We sought the pressure at which the density of Mg3CdO4 (Pm-3m) reaches 4.987 g/cm³, within 0.009 g/cm³, using PBEsol calculations in VASP. Runs are available at 0, 1.5, 3, 4.5 and 6 GPa and at no other settings.

At 0 GPa, the calculated value is 4.875 g/cm³. The current value is too low. As pressure raises the density, the appropriate next setting is 3 GPa, and this yields 4.967 g/cm³. The last step went in the right direction but not far enough, so the next run was made further on, at 4.5 GPa. It gives 5.011 g/cm³. No available setting meets the tolerance. The target, 4.987 g/cm³, lies between the results for the neighbouring settings 3 GPa and 4.5 GPa, of which 3 GPa comes closer, at 4.967 g/cm³. Interpolating linearly between them places the target at approximately 3.7 GPa.